We have been determining, by calculation with PET-OMAD-S in UPET, which pressure gives Na2ScBiSb (P4/nmm) a density of 4.95 g/cm³ to within 0.02 g/cm³. The set of settings we were able to run comprises 0, 0.5, 1, 1.5 and 2 GPa and nothing else.

At 0.5 GPa, the first calculation returned 4.77 g/cm³.

Since pressure raises the density, and the value found so far was too low, the search shifted to 1 GPa, where the result was 4.87 g/cm³.

A linear estimate from the latest two points places the target at roughly 1.40 GPa, and the run at the nearest setting, 1.5 GPa, returned 4.96 g/cm³.

The target of 4.95 g/cm³ is therefore met at 1.5 GPa, where the value is 4.96 g/cm³, and three runs were needed to get there.